## On the strain along [001] under uniaxial stress required for a given minimum direct gap in BaTiO3 (P4mm)

At which strain along [001] under uniaxial stress does the minimum direct gap of BaTiO3 (P4mm) reach 2.284 eV, within 0.010 eV? This was determined by PBE calculations in GPAW. Results can be obtained at -4.5, -3, -1.5 and 0 %, but not at intermediate or further settings.

The first run, at 0 %, gives 2.358 eV. The value from the first run, taken at an end of the range, was too high. Since the search cannot go further in that direction, it proceeds to −3 %, where the value is 2.208 eV. A straight line through the last two runs reaches the target at about −1.5 %. The nearest available setting, −1.5 %, gives 2.290 eV. The tolerance is satisfied with this run, which concludes the search after three runs.